Our target is a mean nearest-neighbour distance of 3.272 Å for CaTl (CsCl type), within 0.002 Å. We vary the share of Tl replaced by Cd and calculate each setting with PET-OMAD-S in UPET 0.3.1. We restrict the search to 0, 33.3, 66.7 and 100 %, since the setup allows runs at these settings only.

We start at 100 % and get 3.262 Å. At the outermost setting the first run gives a value that is too low. The remaining candidates all lie on one side, and the next run, with 66.7 %, gives 3.269 Å. The direction is right and the step too small. We go on to 33.3 % and get 3.273 Å. The result matches 3.272 Å within the tolerance, and the search stops after three runs. By interpolation, the setting for exactly 3.272 Å is about 41.7 %.

All runs so far appear in the following table in the order in which they were made.

| share replaced (%) | mean nearest-neighbour distance (Å) |
|---|---|
| 100 | 3.262 |
| 66.7 | 3.269 |
| 33.3 | 3.273 |